# Tuning the volume per atom of Cs2AgSbI6 (P4/mmm) through the biaxial strain in the (100) plane

To see where the volume per atom of Cs2AgSbI6 (P4/mmm) comes to 44.3 Å³ within 0.1 Å³, I varied the biaxial strain in the (100) plane and calculated each case with PBEsol in ABINIT. Of all the settings, only 0, +1.2, +2.4 and +3.6 % are open to me for runs.

The first calculation was at +1.2 %. It came out at 42.8 Å³. The last result was too low, and since stretching a crystal usually gives it more volume, +2.4 % was the sensible next setting. That run gave 43.5 Å³. A linear estimate from the two latest runs gives about +3.8 %. The nearest available setting is +3.6 %, and there the result was 44.3 Å³. That falls within the tolerance, so I did not need further runs. It took three runs in all.